### Which shear strain between [100] and [001] gives TaWSi3Ge (P4mm) the wanted mean nearest-neighbour distance

This search sought the shear strain between [100] and [001] giving TaWSi3Ge (P4mm) a mean nearest-neighbour distance of 2.625 Å, within 0.002 Å. All runs used PET-OMat-S with UPET 0.3.1. Runs were possible only at 0, +2.25, +4.5 and +6.75 %.

The first run, at 0 %, gave 2.658 Å.
An initial value above the target, obtained at the limit of the range, left settings on only one side to try. Next was +4.5 %: 2.640 Å.
From a straight line through the last two points, the target lay at about +8.3 %. A run at the nearest available setting, +6.75 %, returned 2.624 Å.
This was close enough to 2.625 Å to end the search. In total it took three runs.